### Selection of a crystal with a specified minimum direct gap from crystals that contain silver

It was to be determined which of 13 crystals that contain silver has a minimum direct gap of 3.78 eV within 0.08 eV. Candidates were calculated one after the other using GPAW at the PBE0@PBE level. Prior to these calculations, the structures were relaxed with PBEsol.

Known values of the mean atomic mass for the candidates are listed as follows.

| candidate | structure | mean atomic mass (u) |
|---|---|---|
| AgBiF4 | Pmn2_1 | 65.47 |
| Ag2AuI3 | Cmcm | 132.24 |
| KAgO2 | Cmcm | 44.74 |
| Ag3BrCl2 | I4/mmm | 79.07 |
| Na2LuAgI6 | Fm-3m | 109.02 |
| NaAgH2O2 | P2_12_12 | 27.48 |
| InAgPt3O8 | R3m | 71.99 |
| AgBiSCl2 | Cmcm | 83.96 |
| AgAsF4 | Pmn2_1 | 43.13 |
| K2LuAgI6 | Fm-3m | 112.24 |
| Rb2LuAgI6 | Fm-3m | 121.52 |
| KAgSiO3 | C2/c | 37.18 |
| AlAgO2 | P6_3/mmc | 41.71 |

Among crystals that contain silver, a higher mean atomic mass has mostly been found together with a smaller minimum direct gap in earlier results. The choice of the next candidate is guided by this.

A first calculation for KAgO2 gave 3.88 eV. A result above the target was obtained, so AgBiF4 was selected, having a higher mean atomic mass of 65.47 u. The calculation gave 4.94 eV. Contrary to the rule of thumb, the result for AgBiF4 departed from the target. The mean atomic mass alone is thus insufficient as a guide, and the search was continued. Since the last result was too high, a candidate with a higher mean atomic mass was taken. For Na2LuAgI6 (109.02 u), 3.79 eV was obtained. This crystal is therefore the one that was sought, and the search is ended.